### Selecting from crystals that contain rhenium a crystal with a chosen elastic constant C12

Calculations with SevenNet-l3i5 in SevenNet 0.13.0 are used to find which of 12 crystals that contain rhenium has an elastic constant C12 of 60.2 GPa, within 10.0 GPa. They are made for one candidate at a time. For each candidate, the formation energy is already known from previous calculations, and the table below gathers them.

| candidate | structure | formation energy (eV/atom) |
|---|---|---|
| LiRePb2O6 | Fm-3m | -1.459 |
| AgRe4 | I4/mmm | 0.245 |
| K2ReCl2F4 | P4/mmm | -1.697 |
| Al2Re | CdI2 type | -0.292 |
| AlCoNiRe | P4mm | -0.181 |
| Co2ReGe | Heusler | 0.122 |
| ZnRePb2O6 | Fm-3m | -1.302 |
| Fe2Re | P6_3/mmc | -0.100 |
| InRePb2O6 | Fm-3m | -1.250 |
| AgReO4 | I4_1/a | -1.246 |
| LiDy4Cd2Re | R-3m | -0.082 |
| PdIrRe6 | P-6m2 | -0.146 |

Among crystals that contain rhenium, a higher formation energy has mostly gone together with a higher elastic constant C12 in earlier results, and the search makes use of this. For Co2ReGe, the first candidate, the calculation gives an elastic constant C12 of 281.4 GPa. This is too high, so the next candidate should have a lower formation energy: LiRePb2O6, with a formation energy of -1.459 eV/atom. It gives 69.8 GPa. Its result lies within the tolerance of the target, so this is the crystal sought, found after two runs.